Goal: an ionisation energy of 7.52 eV (within 0.01 eV) for ZnGeCl6 (single layer), reached by changing the share of Ge replaced by Si. Calculations were done with PBE in GPAW. Only the settings 0, 33.3, 66.7 and 100 % were available for the runs.

We started at 33.3 %, which gave 7.40 eV.

The value fell short of the target. To find the direction, we added a run at 66.7 % and obtained 7.35 eV.

The step had gone in the wrong direction, so we tried 0 % on the other side. The result was 7.52 eV.

With that, the target was met and the search was closed.